## Screening crystals that contain nitrogen for a wanted value of the minimum direct gap

The task is to find, among 10 crystals that contain nitrogen, one with a minimum direct gap of 2.3 eV ± 0.2 eV. Candidates are calculated one after another with r2SCAN+D4 in VASP. Lattice and atomic positions were taken from an earlier relaxation carried out with PBEsol.

As a guide, the mean atomic mass of each candidate, already known, is listed in the following table.

\begin{tabular}{lrr}
\hline
candidate & structure & mean atomic mass (u) \\
\hline
InAlN2 & R3m & 42 \\
GaAlN2 & R-3m & 31 \\
AlBN2 & R3m & 16 \\
GaInN2 & P3m1 & 53 \\
GaIn3N4 & P2/m & 59 \\
AlB4N5 & R3m & 14 \\
GaN & wurtzite & 42 \\
Al5InN6 & P3m1 & 28 \\
GaAlN2 & P3m1 & 31 \\
SrMg2N2 & P-3m1 & 33 \\
\hline
\end{tabular}

The choice of candidates is guided by a trend seen in earlier results for crystals that contain nitrogen: where the mean atomic mass is higher, the minimum direct gap is mostly smaller.

1. AlB4N5 is calculated first, and its minimum direct gap is 4.5 eV.
2. The result lies above the target, which points to a higher mean atomic mass. The next candidate is SrMg2N2, with 33 u, and it gives 2.4 eV.

This value satisfies the tolerance, and the search among the crystals stops with this one.